**A search over the biaxial strain in the (0001) plane for a target birefringence of Ba2LaSbO6 (R-3)**

The question is this. At which biaxial strain in the (0001) plane does the birefringence of Ba2LaSbO6 (R-3) reach -0.0256, within 0.0008? Calculations with PBEsol in Quantum ESPRESSO 7.5 will answer it. Runs are possible at -1.5, -1, -0.5 and 0 %, and at no other setting.

We begin at −0.5 %. The result is -0.0236. The value is above the target. The direction to move is not yet known, so we try −1 %. The result is -0.0196. The last step went the wrong way. The next run is at 0 %, on the other side. It gives -0.0275. The settings −0.5 % and 0 % are neighbours, and the target of -0.0256 lies between their results. Neither result is within the tolerance. The closest is 0 %, with -0.0275. A straight line between the two results reaches the target at about −0.24 %.